# Finding the biaxial strain in its plane that gives SnS2 (single layer) the electron affinity I want

The aim is to locate the biaxial strain in its plane for which the electron affinity of SnS2 (single layer) comes to 5.297 eV within 0.010 eV, using rSCAN in GPAW 26.7.0. The calculations can only be done at 0, +1.5, +3 and +4.5 %, not at values in between.

The search begins at 0 %, which gives 5.212 eV.

The first run used the setting at the very end of the range, and its result was too low, so the search continued with the settings on the only side left, beginning with +1.5 %. It gave 5.294 eV. That falls within the tolerance, so no further runs are needed.